It was to be determined at which biaxial strain in its plane the ionisation energy of InTe (single layer) comes to 5.46 eV within 0.01 eV. Calculations were performed with Quantum ESPRESSO at the PBE level. No runs can be carried out except at -2, -1, 0, +1 and +2 %.

The first run, at 0 %, gave 5.42 eV. The first value lies below the target. To establish which way to proceed, a second run was carried out at +2 %. The result was 5.35 eV. The last two results, joined by a straight line, place the target at about −1.1 %. At −1 %, the nearest setting available, 5.46 eV was obtained. The target of 5.46 eV is thus met within the tolerance, and the search is ended after three runs.